Calculations with PET-OMat-S, performed in UPET 0.3.1, are used to locate the biaxial strain in the (001) plane at which BPO4 (I-4) has a volume per atom of 10.507 Å³, within 0.020 Å³. Calculations are available only at the following settings: -3, -2, -1 and 0 %.

A first calculation at 0 % yields 10.998 Å³. It is well established that stretching a crystal usually gives it more volume. As the current result was too high, the setting −1 % was the sensible next choice, and it returned 10.839 Å³. On a linear estimate from the last two runs, the target lies near −3.1 %. The nearest setting on offer is −3 %, with a result of 10.521 Å³. The value is acceptably close to 10.507 Å³, and no further runs are required.